Which of 13 crystals that contain indium has a band gap of 0.562 eV, within 0.100 eV? The search answers this by calculating one candidate at a time with r2SCAN+rVV10 in VASP 6.6.1. Before these calculations, all structures were relaxed with PBEsol. Each candidate appears below with its known mean atomic mass.

```
candidate           mean atomic mass (u)
In3As2P (P3m1)                     87.55
AlGaIn2Se6 (P-6m2)                 80.02
MgGa3InCdO8 (R3m)                  42.05
YGaIn2N4 (I4/mmm)                  55.54
Sc4InN5 (I4/m)                     36.47
Al2In4Sb3P3 (P3m1)                 80.95
In4N3Cl3 (Cm)                      60.77
GaIn2SbN2 (P3m1)                   74.86
InAu2Sb (Pmmn)                    157.63
In2Ag3Au3 (Pmm2)                  143.02
In2CuAu (P3m1)                    122.54
AlInO3 (R3c)                       37.96
Y2Sc2InN5 (R3m)                    45.26
```

The choice of candidates is guided by earlier results. For crystals that contain indium, those with a higher mean atomic mass mostly have a smaller band gap.

The first candidate is Y2Sc2InN5. Its band gap comes out as 0.955 eV. The target is lower than this. A higher mean atomic mass is needed. In4N3Cl3, with 60.77 u, yields 0.324 eV. The last two results define a straight line. It reaches the target at a mean atomic mass of about 54.92 u. YGaIn2N4 is nearest among those left, at 55.54 u, and it gives 0.535 eV. This value is close enough to the target. No further crystal is checked.